Target density for SnC5N8 (I-4): a scan over pressure

The target is a density of 4.20 g/cm³ for SnC5N8 (I-4), with a tolerance of 0.01 g/cm³. The setting varied is the pressure. Each run uses PBEsol in VASP. Only the settings 0, 3, 6 and 9 GPa were available for the runs.

The first run, at 0 GPa, gives 3.95 g/cm³. The value obtained so far is too low. Since pressure raises the density, the search moves to 6 GPa. This run gives 4.13 g/cm³. A linear estimate from the last two points puts the target near 8.3 GPa. We run at 9 GPa, the closest setting available. The result is 4.21 g/cm³. This value meets the target of 4.20 g/cm³ within the tolerance. The search is complete.